The aim here is to find the pressure at which ZnAu (CsCl type) attains a volume per atom of 15.141 Å³, to within 0.080 Å³. The answer comes from calculations with r2SCAN, run in the unnamed code. Calculations are available only at the following settings: 0, 5, 10 and 20 GPa.

The search begins at 10 GPa, where the result is 14.663 Å³.

It is well established that pressure lowers the volume per atom. As the current result was too low, the setting 5 GPa was the sensible next choice, and it returned 15.090 Å³.

The value is acceptably close to 15.141 Å³, and no further runs are required.